We seek the biaxial strain in the (010) plane at which the mean nearest-neighbour distance of TaNb5C2N4 (C2/m) reaches 2.1829 Å within 0.0020 Å, using calculations with PBE in VASP 6.6.1. Calculations are available only at -1.6, -0.8, 0, +0.8 and +1.6 %.

The first run, at -1.6 %, gives 2.1744 Å.

As stretching a crystal usually moves its atoms apart and the result so far is too low, the search moves to -0.8 %, giving 2.1828 Å.

The target of 2.1829 Å is thus met within tolerance, after two runs.